Target: a change in volume per atom of 6.28 %, within 0.30 %, among 14 point defects in crystals that contain oxygen. Candidates are computed one by one using r2SCANh in the unnamed plane-wave code. The distance to the site's neighbours of each candidate is known from earlier calculations and listed below.

```
candidate  crystal structure                      defect  mean distance to neighbours (Å)
ScTaO4                  P2/c                    12.5% Ir                           1.9660
ZnAg2SiO4                 Pc  Hg-doped, cell of 32 atoms                           2.2161
Si2N2O                Cmc2_1  Mo-doped, cell of 60 atoms                           1.9349
GeNi2O4               spinel  Br-doped, cell of 28 atoms                           2.3713
TaNO                    C2/m  Bi-doped, cell of 48 atoms                           2.1804
SiO2                   I-42d                    12.5% Fe                           1.7562
Ca2SnO4                 Pbam  As-doped, cell of 28 atoms                           2.6490
SrTiO3                I4/mcm   K-doped, cell of 40 atoms                           2.3340
Bi2SeO2               I4/mmm                      25% Ga                           1.8949
Sr3SiO                  Pnma   S-doped, cell of 40 atoms                           2.7998
CrIn2TeO8               Cmmm   F-doped, cell of 24 atoms                           2.0031
LiLa2FeO6                R-3  Ru-doped, cell of 40 atoms                           1.9271
Sc2Ge2O7                C2/m   S-doped, cell of 33 atoms                           2.1009
HfO2                P4_2/nmc  Re-doped, cell of 48 atoms                           1.9893
```

For point defects in crystals that contain oxygen, earlier results mostly pair a larger distance to the site's neighbours with a larger change in volume per atom, and this guides the search. The first candidate is S-doped Sc2Ge2O7, with a change in volume per atom of 1.87 %. Below the target, hence As-doped Ca2SnO4 next, whose distance to the site's neighbours of 2.6490 Å is larger. Result: 6.42 %. That is within tolerance. This crystal is the one looked for, and the search ends.